Our question is which of 11 crystals of space group P4/nmm has an effective hole mass of 0.580 mₑ, allowing a tolerance of 0.030 mₑ. We calculate the effective hole mass with r2SCAN+D3(BJ) in VASP, one candidate after another.

Earlier calculations have already provided the minimum direct gap for every candidate, as shown in the table below.

```
candidate,minimum direct gap (eV)
MgSnO2,2.0
BiBrO,2.8
BiClO,3.4
BaCuSF,1.9
CdSnO2,1.3
CuI,2.1
SrCaBr4,4.2
LaCuSeO,1.9
BaCuSeF,1.7
BaCuTeF,1.2
SrPbCl4,4.0
```

A helpful pattern comes from earlier results for crystals of space group P4/nmm: when the minimum direct gap is larger, the effective hole mass is mostly larger too. We use this to decide where to look.

A first calculation for LaCuSeO gives 0.656 mₑ. Since the result is too high, the next candidate should have a smaller minimum direct gap. BaCuSeF, at 1.7 eV, gives 0.798 mₑ. The rule of thumb did not work for BaCuSeF, whose result lies further from the target. The minimum direct gap is evidently not the whole story, and we keep searching. To bring the value down toward the target, we pick a crystal with a smaller minimum direct gap, namely BaCuTeF with 1.2 eV. It yields 0.562 mₑ. So this is the crystal we were looking for, with a result close enough to 0.580 mₑ. The search took three runs.